This search looks for the pressure that gives Mg5ZnO6 (Cmmm) a volume per atom of 9.02 Å³, within 0.02 Å³. All runs use PBEsol in VASP. Calculations can be done for 0, 2.5, 5 and 7.5 GPa and for no other settings.

Starting point: 0 GPa. Result: 9.40 Å³. Current value: too high. Since pressure lowers the volume per atom, the search moves toward 5 GPa. The run at 5 GPa gives 9.14 Å³.

Drawing a straight line through the two latest runs points to about 7.3 GPa. So the next run is at 7.5 GPa, which gives 9.02 Å³. The value is within the tolerance. The target was 9.02 Å³. Runs made: three runs.